At what share of Al replaced by Ga does the band gap of InAlN2 (P3m1) reach 1.812 eV, within 0.030 eV? Calculations with LAK in VASP are used to answer this. All structures used here had first been relaxed with LDA. Results can be obtained at 0, 33.3, 66.7 and 100 % and at no other setting.

The initial run is made at 33.3 % and gives 1.639 eV. The value falls short of the target. As one run does not reveal the direction, 66.7 % is tried next, giving 1.421 eV. The straight line through the two most recent results meets the target at about 7 %. The nearest possible setting is 0 %, and it gives 1.829 eV. This falls within the tolerance of the target, so the search ends.